**Searching crystals that contain cobalt for a target net spin moment per atom**

The question is which of 8 crystals that contain cobalt has a net spin moment per atom of 0.642 μB. A tolerance of 0.030 μB is allowed. Each candidate is calculated one at a time with PBE in VASP 6.6.1.

From earlier calculations we have the following volumes per atom.

```json
[
  {"candidate": "HfCd8Co4", "structure": "I4/mmm", "volume per atom (Å³)": 18.0},
  {"candidate": "K4Co7Pb2", "structure": "R-3m", "volume per atom (Å³)": 25.9},
  {"candidate": "CoCu", "structure": "I4_1/amd", "volume per atom (Å³)": 11.4},
  {"candidate": "Co2Cu2N", "structure": "P4/mmm", "volume per atom (Å³)": 11.0},
  {"candidate": "LuCo4B", "structure": "P6/mmm", "volume per atom (Å³)": 12.0},
  {"candidate": "NbCo2Ni", "structure": "Pmm2", "volume per atom (Å³)": 12.5},
  {"candidate": "SrCo6As4", "structure": "P-6m2", "volume per atom (Å³)": 13.8},
  {"candidate": "Hf2Co2Sn", "structure": "P4/mbm", "volume per atom (Å³)": 16.7}
]
```

The choice rests on earlier results for crystals that contain cobalt. There, a larger volume per atom mostly comes with a smaller net spin moment per atom.

NbCo2Ni is calculated first. Its net spin moment per atom is 0.577 μB. Too low. The next candidate needs a smaller volume per atom. We take CoCu, at 11.4 Å³. The result is 0.815 μB. The last two results define a straight line. It reaches the target at a volume per atom of roughly 12.2 Å³. The nearest candidate left is LuCo4B, at 12.0 Å³, which gives 0.638 μB. This crystal fits. The search is complete after three runs.